Using PBE+D3(BJ) in the unnamed plane-wave code, we compute the bulk modulus of 8 crystals that contain gallium one by one until a candidate reaches 25.53 GPa within 0.30 GPa.

Earlier calculations give the following values of formation energy for the candidates.

```json
[
  {"candidate": "Ga2SeS", "structure": "P-6m2", "formation energy (eV/atom)": -0.6371},
  {"candidate": "GaIn3S4", "structure": "Pm", "formation energy (eV/atom)": -0.6172},
  {"candidate": "GaS", "structure": "NiAs type", "formation energy (eV/atom)": -0.4909},
  {"candidate": "GaSe", "structure": "R3m", "formation energy (eV/atom)": -0.5616},
  {"candidate": "GaInSe2", "structure": "C2/m", "formation energy (eV/atom)": -0.4744},
  {"candidate": "Al3Ga5Se8", "structure": "P3m1", "formation energy (eV/atom)": -0.6018},
  {"candidate": "GaTlTeSe", "structure": "P-6m2", "formation energy (eV/atom)": -0.2229},
  {"candidate": "Al2GaIn9Te3Se9", "structure": "P31m", "formation energy (eV/atom)": -0.4265}
]
```

The choice of candidates follows a trend seen in earlier results for crystals that contain gallium. In these, a higher formation energy usually comes with a lower bulk modulus.

Our first calculation, for GaInSe2, gives 29.40 GPa. The value exceeds the target. We therefore choose Al2GaIn9Te3Se9, whose formation energy is higher at -0.4265 eV/atom, and obtain 25.59 GPa. This crystal fulfils the criterion, which concludes the search.